## Adjusting biaxial strain in the (10-10) plane to reach a target mean nearest-neighbour distance for Ti2GaCuO6 (R3)

At which biaxial strain in the (10-10) plane does the mean nearest-neighbour distance of Ti2GaCuO6 (R3) reach 1.9229 Å, within 0.0009 Å? I answer this with MACE-MPA-0 calculations in MACE. Only the following settings can be used for a run: -3.6, -2.4, -1.2 and 0 %.

The first run, at -1.2 %, gives 1.9165 Å. So far the result has been too low. Stretching a crystal usually moves its atoms apart, which is why I chose 0 % for the next run. The result was 1.9224 Å. This result is close enough to the target of 1.9229 Å, and I end the search after two runs.